## Finding the share of Fe replaced by Pd that gives FeCoNi (P3m1) a set lattice parameter a

Task: find the share of Fe replaced by Pd at which the lattice parameter a of FeCoNi (P3m1) reaches 2.552 Å within 0.007 Å, using PBEsol calculations in Quantum ESPRESSO. Runs can be made at 0, 33.3, 66.7 and 100 % only.

At 33.3 %: 2.515 Å. Too low, but which way to go is not yet known. At 66.7 %: 2.554 Å. This is within the tolerance of the target, so the search ends.